Crystals that contain aluminium with a given minimum direct gap

The search seeks, among 9 crystals that contain aluminium, one with a minimum direct gap of 3.69 eV to within 0.10 eV, calculating each candidate in turn with r2SCAN in VASP. The calculations use structures relaxed earlier with PBE.

The mean atomic mass of each candidate is already known:

| candidate | structure | mean atomic mass (u) |
|---|---|---|
| Al2InN3 | Immm | 35.1 |
| AlN | wurtzite | 20.5 |
| AlH3 | Pnnm | 7.5 |
| Al6Cd4SO12 | I-43m | 36.3 |
| Al2S3 | P6_1 | 30.0 |
| AlGa2InSb4 | P-4m2 | 96.0 |
| Al2GaP2N | I-4m2 | 33.3 |
| ScAlGa2O6 | Cm | 30.7 |
| Al2GaSb2As | P3m1 | 73.7 |

In earlier results for crystals that contain aluminium, those with a higher mean atomic mass mostly showed a smaller minimum direct gap. Candidates are chosen with this in mind.

Calculation begins with Al2InN3, whose minimum direct gap is 3.05 eV. To raise the result, AlN, with a lower mean atomic mass of 20.5 u, is calculated next: 4.69 eV. A straight line through the last two results puts the target at a mean atomic mass of about 29.4 u. Of those left, Al2S3 comes nearest (30.0 u) and gives 3.74 eV. It is thus the crystal sought, found after three runs.